To find the share of Pb replaced by Sn at which PbO (single layer) has a mean nearest-neighbour distance of 2.32 Å (within 0.01 Å), I ran PBEsol calculations in the unnamed plane-wave code. The set of possible settings is fixed: 0, 25, 50 and 75 %.

I started at 50 %, which gives 2.24 Å.

Too low, and one result says nothing about the direction. The next run, at 25 %, gives 2.25 Å.

The direction was right, but the step was too small. Going further to 0 % gives 2.32 Å.

That meets the target within the tolerance, and the search ends there.